### The volume per atom of Al2InAs2N (I-4m2) as a function of biaxial strain in the (001) plane

Calculations with r2SCAN, run in GPAW, were set up to find the biaxial strain in the (001) plane at which the volume per atom of Al2InAs2N (I-4m2) reached 19.04 Å³, give or take 0.02 Å³. Only a fixed set of settings was available for the simulations: -1, 0, +1 and +2 %.

At +2 %, the starting point, the result was 19.45 Å³.
With the current value too high, the search drew on a basic fact: stretching a crystal usually gives it more volume. Following it, the next run was made at 0 % and gave 19.16 Å³.
The last two runs, joined by a straight line, pointed to roughly -0.8 %. At -1 %, the closest setting on offer, the result was 19.03 Å³.
This result fell within the tolerance, so no further runs were needed. In all, the search took three runs.